**Tuning the mean nearest-neighbour distance of K5AuAsP (P6_3mc) by biaxial strain in the (0001) plane**

I want the biaxial strain in the (0001) plane at which the mean nearest-neighbour distance of K5AuAsP (P6_3mc) reaches 2.877 Å, within 0.002 Å. I calculate it with PBEsol+D3(BJ) in SIESTA. Only -1.2, 0, +1.2 and +2.4 % can be computed, so I stay with those.

At 0 % the result is 2.888 Å. The value so far is too high. Since stretching a crystal usually moves its atoms apart, I moved to -1.2 %, which gave 2.877 Å. This result is within the tolerance, so no further runs are needed.